## The minimum optical phonon frequency of crystals that contain gallium: a search for a target value

Which of 11 crystals that contain gallium has a minimum optical phonon frequency of 54 cm⁻¹, within 5 cm⁻¹? To find out, the minimum optical phonon frequency is calculated for one candidate at a time with SevenNet-0+D3(BJ) in SevenNet. Earlier calculations give the volume per atom of each candidate, and these values are listed in the table below.

| candidate | structure | volume per atom (Å³) |
|---|---|---|
| AlGa3In2P6 | P3m1 | 21.850 |
| ScGaN2 | R-3m | 10.362 |
| AlGaSbP | I2_12_12_1 | 23.983 |
| Ga4TeSeS2 | R3m | 24.035 |
| Ga4BiSb3 | P-4m2 | 29.539 |
| Al4GaSb2P3 | R3m | 23.212 |
| Ga4TeSe2S | P3m1 | 25.032 |
| La2AlGaO6 | R-3 | 11.403 |
| AlGaO3 | R3c | 9.185 |
| SrLi3GaTe4 | P-43m | 30.730 |
| LaYAlGaO6 | R3 | 11.100 |

For crystals that contain gallium, earlier results suggest that the volume per atom and the minimum optical phonon frequency tend to move in opposite directions: a larger volume per atom mostly comes with a lower minimum optical phonon frequency. This guides the choice of candidates.

The search begins with SrLi3GaTe4, which yields 32 cm⁻¹. Being below the target, the result points toward a smaller volume per atom, so we calculate Ga4BiSb3 (29.539 Å³) and find 39 cm⁻¹. That result is too low, so a crystal with a smaller volume per atom comes next: Ga4TeSe2S, whose volume per atom is 25.032 Å³. It gives 18 cm⁻¹. Ga4TeSe2S brings the value further from the target, contrary to the guide. The volume per atom is therefore not all that counts, and the search continues. Since the value lies below the target, we turn to a crystal with a smaller volume per atom, namely AlGa3In2P6 with 21.850 Å³, and obtain 35 cm⁻¹. The result falls short of the target. We therefore choose LaYAlGaO6, with its smaller volume per atom of 11.100 Å³, and the calculation gives 55 cm⁻¹. Because this result meets the target of 54 cm⁻¹ within the tolerance, this crystal is the one the search was after.